Matching a required surface energy of CoAg (R-3m) through the thickness of a film with (11-20) faces

The question was at which thickness of a film with (11-20) faces CoAg (R-3m) would have a surface energy of 1.211 J/m², to within 0.010 J/m². Calculations with PET-OMat-S in UPET were used to answer it. Because runs were possible at 4.1, 5.4, 6.8 and 8.1 Å only, the search was restricted to this set of settings.

I started at 8.1 Å, which gave 1.013 J/m². The value from the first run was too low, and that run had been made at one end of the range of settings. This left only settings on one side, and of these 6.8 Å was run next, giving 1.070 J/m².

The direction was right but the step was too small. A run further on, at 4.1 Å, gave 1.206 J/m². As this was close enough to 1.211 J/m², the search was finished.